Goal: a density of 12.067 g/cm³ (within 0.020 g/cm³) for HfPtSi (half-Heusler), to be reached by adjusting the biaxial strain in the (111) plane. All runs used vdW-DF-cx in SIESTA 5.4.2. Settings available for the runs: -1.5, -0.75, 0, +0.75 and +1.5 %. Nothing in between could be run.

Started at 0 %. Result: 11.957 g/cm³. So far the result was too low. It is known that stretching a crystal usually lowers its density. On that basis -1.5 % was chosen next. It gave 12.171 g/cm³.

Fitting a straight line to the last two runs gave about -0.77 %. The closest setting on hand, -0.75 %, was run next and gave 12.063 g/cm³. The search ended here, since the result was inside the tolerance. Total: three runs.